The goal here is to find, among 11 crystals that contain niobium, one with a volume per atom of 26.37 Å³, within 0.20 Å³. Candidates were calculated one after another with BEEF-vdW in VASP 6.6.1.

Below are the candidates with their mean atomic mass, a property known in advance.

| candidate | structure | mean atomic mass (u) |
|---|---|---|
| Mg2NbAlO6 | Fm-3m | 26.4 |
| NbC | WC type | 52.5 |
| NbPb2O4 | I4/mmm | 81.6 |
| TiNbSi4 | F222 | 42.2 |
| TiNbSi2Ge2 | F222 | 57.0 |
| Nb3Co2Cu | P4/mmm | 76.7 |
| NbAl | P4/mmm | 59.9 |
| TiNbAlW | P4mm | 87.9 |
| NbMo2Te4Se2 | P3m1 | 105.9 |
| Ba2NbO4 | I4/mmm | 61.7 |
| Ca2NbO4 | I4/mmm | 33.9 |

Earlier data on crystals that contain niobium point the way here. Those with a higher mean atomic mass mostly show a larger volume per atom. Starting with NbC, the calculated volume per atom is 11.65 Å³. That is too low, so a crystal with a higher mean atomic mass comes next: NbMo2Te4Se2, with a mean atomic mass of 105.9 u. It gives 26.40 Å³. So this is the crystal we were after, and no further candidates need checking.